### The lattice parameter c of Al2CoNi (P2_1) as a function of pressure, with a search for a target value

At which pressure does the lattice parameter c of Al2CoNi (P2_1) reach 4.4985 Å, within 0.0040 Å? I answer this with r2SCAN calculations in VASP 6.6.1. Only the settings 0, 3, 6 and 9 GPa can be calculated here.

At 6 GPa, the first result is 4.5204 Å. The value so far is too high. Since pressure usually shortens the lattice parameters, I moved to 9 GPa, which gave 4.4984 Å. That is close enough to the target of 4.4985 Å, and the search ends here. By interpolation between the runs, the value would be exactly 4.4985 Å at about 8.99 GPa.